At which biaxial strain in the (0001) plane does the mean nearest-neighbour distance of Al2Ga3SbAs4 (R3m) reach 2.469 Å, within 0.001 Å? This is determined by calculations with GFN1-xTB in tblite 0.8.0. Runs are possible only at the following settings: -1.6, -0.8, 0, +0.8 and +1.6 %.

The search begins at 0 %, which gives 2.459 Å.

Because stretching a crystal usually moves its atoms apart, and the value obtained so far is too low, the search was moved to +1.6 %. This run gave 2.469 Å.

The result lies within the tolerance of the target, so the search was ended after two runs.